The aim is to identify one of 16 point defects in crystals that contain arsenic with a change in volume per atom of 2.09 %, accurate to 0.20 %, and MACE-MPA-0 calculations in MACE are carried out candidate by candidate. For each of the candidates, the distance to the site's neighbours has already been calculated in earlier work, and these values are collected in the table below.

```
candidate,crystal structure,defect,mean distance to neighbours (Å)
FeAs2,Pnnm,"S-doped, cell of 24 atoms",2.343
GaInAsP,Pmm2,"Al-doped, −1% biaxial strain in the (100) plane, cell of 32 atoms",2.442
Al6GaAs2P5,R3m,"Si-doped, cell of 42 atoms",2.421
AlIn2As3,P3m1,"Sn-doped, cell of 24 atoms",2.743
ZnSnAs2,I-42d,"Ge-doped, cell of 32 atoms",2.554
Al2AsP,P-4m2,"Ga-doped, cell of 32 atoms",2.435
Ga3SbAs2,P3m1,5.56% Sn,2.745
ZnGeAs2,I-42d,"Si-doped, cell of 32 atoms",2.387
AlIn2SbAs2,P3m1,"Si-doped, −1.6% biaxial strain in the (0001) plane, cell of 24 atoms",2.532
Al3AsP2,C222,12.5% Se,2.540
AlInSbAs,R3m,"Ge-doped, cell of 28 atoms",2.600
Ga2AsN,Cm,25% Si,2.403
ZrHfAs2,P-6m2,25% Sb,2.899
EuAl2GaAs,P3m1,"Fe-doped, cell of 30 atoms",2.563
AlInAsP,Pmn2_1,12.5% Sn,2.599
GaAlAs2,R3m,"Hg-doped, cell of 28 atoms",2.647
```

For point defects in crystals that contain arsenic, earlier results show that the distance to the site's neighbours and the change in volume per atom mostly rise together, with a larger distance to the site's neighbours usually coinciding with a larger change in volume per atom, and the search made use of this. Ga2AsN with 25% Si is taken as the first candidate and yields -1.51 %. Too low a result leads next to Sn-doped AlIn2As3, whose distance to the site's neighbours of 2.743 Å is larger, and the calculation gives 2.52 %. Too high a result leads next to Hg-doped GaAlAs2, whose distance to the site's neighbours of 2.647 Å is smaller, and the calculation gives 1.97 %. This value matches the target of 2.09 % within the tolerance, so this crystal is the one sought.